## Matching a target density of states near the Fermi level within a set of crystals that contain tantalum

Which of 12 crystals that contain tantalum has a density of states near the Fermi level of 0.471 states/eV per atom, within 0.030 states/eV per atom? To find out, we calculate the density of states near the Fermi level for one candidate after another with r2SCAN in VASP 6.6.1. These calculations start from structures that had already been relaxed with PBE.

The following table lists the mean atomic mass of all candidates, which is already available.

| candidate | structure | mean atomic mass (u) |
|---|---|---|
| TaMnMoP3 | R3 | 70.8 |
| TaW2N3 | P-6m2 | 98.4 |
| Ta2VMoP4 | Pm | 79.1 |
| TaW | CsCl type | 182.4 |
| TaNbCoRu5 | Pmm2 | 104.8 |
| TaNbRu2 | P4/mmm | 119.0 |
| TaAuPb2O6 | Fm-3m | 88.8 |
| TiTaAl6 | P4/mmm | 48.8 |
| Ta2NbSi4Ge2 | C2 | 79.2 |
| Ta6GaSn | P-6m2 | 159.3 |
| ZrTa3Si4 | Pmm2 | 93.3 |
| Ta2PtWSi4 | Pm | 106.6 |

For crystals that contain tantalum, earlier results suggest that the mean atomic mass and the density of states near the Fermi level mostly rise together, so those with a higher mean atomic mass tend to have a higher density of states near the Fermi level. This guides the choice.

For TaAuPb2O6, the first candidate, the calculation yields 0.259 states/eV per atom. Below target. The next choice is TaNbRu2, with a higher mean atomic mass of 119.0 u. Its result is 0.815 states/eV per atom. A linear estimate based on the last two results points to a mean atomic mass of about 100.3 u. Among the candidates still open, TaW2N3 (98.4 u) is nearest, giving 0.452 states/eV per atom. That matches the target of 0.471 states/eV per atom closely enough, and this crystal is the one the search was after.